## Screening crystals of space group P-4m2 that contain sulfur by band gap

The band gap of 8 crystals of space group P-4m2 that contain sulfur is not yet known. One with 1.13 eV, within 0.05 eV, is wanted. They are calculated one at a time with PBE in SIESTA.

The candidates and their volumes per atom from earlier calculations are listed in the table.

| candidate | volume per atom (Å³) |
|---|---|
| Li2CuS2 | 17.4 |
| Cd2SeS | 28.0 |
| Mg2SeS | 25.5 |
| HfVS4 | 18.8 |
| MgHgS2 | 24.6 |
| HfSnS4 | 21.9 |
| HgPbS2 | 31.2 |
| Zn2TeS | 24.4 |

The candidates are crystals of space group P-4m2 that contain sulfur. In earlier results for such crystals, a larger volume per atom mostly went with a larger band gap. This rule guides the search.

MgHgS2 goes first and gives 1.30 eV. This is above the target. A candidate with a smaller volume per atom is needed, and HfSnS4 (21.9 Å³) is chosen. It gives 0.00 eV. A linear estimate from the last two results gives a volume per atom of about 24.2 Å³. The nearest remaining candidate is Zn2TeS, with 24.4 Å³. Its result is 1.11 eV. This crystal matches the target. The search ends after three runs.